At which pressure does the lattice parameter c of IrRu6 (P-3m1) reach 30.1066 Å, within 0.0090 Å? This is answered by calculations with PW91 in SIESTA 5.4.2. Calculations are available only at the following settings: 0, 1.5, 3 and 6 GPa.

We begin at 0 GPa, which yields 30.2837 Å. So far the value is too high. It is known that pressure usually shortens the lattice parameters. The search therefore moves to 1.5 GPa, with the result 30.2396 Å. A linear estimate gives about 6.0 GPa. The next run uses the nearest available setting, 6 GPa, and yields 30.1057 Å. This meets the target: at 6 GPa, the value is 30.1057 Å. The search took three runs.

For reference, the runs described so far are listed below in chronological order.

```
pressure (GPa),c (Å)
0,30.2837
1.5,30.2396
6,30.1057
```